For KTaO3 (cubic perovskite), the biaxial strain in the (001) plane is sought at which the mean nearest-neighbour distance equals 2.147 Å, with a tolerance of 0.002 Å. The values are obtained from calculations with r2SCAN in VASP 6.6.1. Only the settings -3, -2, -1 and 0 % are accessible to calculation.

The search begins at 0 %, where the result is 2.163 Å. The result so far is too high. The relation that stretching a crystal usually moves its atoms apart determines the side on which the search continues, and the calculation at -1 % yields 2.147 Å. This value lies within the tolerance, and the search concludes.